At which share of Ga replaced by B does the density of GaP (zinc blende) reach 3.390 g/cm³, within 0.050 g/cm³? Calculations with PBE in Quantum ESPRESSO answer this. For this question the available settings are 0, 25, 50, 75 and 100 %. No other values can be computed.

The first run, at 100 %, gives 2.953 g/cm³. The search began at the edge of the available settings, where the result came out too low. This leaves one direction open, and the run with 50 % gives 3.711 g/cm³. Following a straight line through the last two runs, the target lies near 71 %. The next run uses 75 %, the nearest setting, and gives 3.393 g/cm³. This meets the target of 3.390 g/cm³ within the tolerance, and no further runs are needed.